Target: an exciton binding energy of 1.8 eV, within 0.1 eV, among 12 crystals that contain calcium. Candidates are computed one by one using HSE06+BSE in VASP. Relaxation of the structures was done earlier with r2SCAN. Earlier calculations give the refractive index at 589 nm with excitons of each candidate:

```
candidate  structure  refractive index at 589 nm, with excitons
CaF2            Pnnm                                       1.52
Ca3CdF8        Pm-3m                                       1.57
CaMgC4          Cmmm                                       2.05
CaPb3F8        Pm-3m                                       1.95
Ca4ClF7           Pm                                       1.60
CaF2          rutile                                       1.52
CaCl2       fluorite                                       1.94
Ca3MgO4         Pmmm                                       1.92
CaTiO3           R-3                                       2.20
CaPbF4        P4/mmm                                       1.82
CaF2           P-62m                                       1.62
CaCl2           Pbcn                                       1.84
```

Earlier results for crystals that contain calcium show that those with a higher refractive index at 589 nm with excitons mostly have a smaller exciton binding energy, which guides the choice. The search begins with Ca3MgO4, at 0.6 eV. Too low. Next is CaF2 (Pnnm), with the lower refractive index at 589 nm with excitons of 1.52, giving 1.8 eV. This lies close enough to the target of 1.8 eV, which makes this crystal the answer.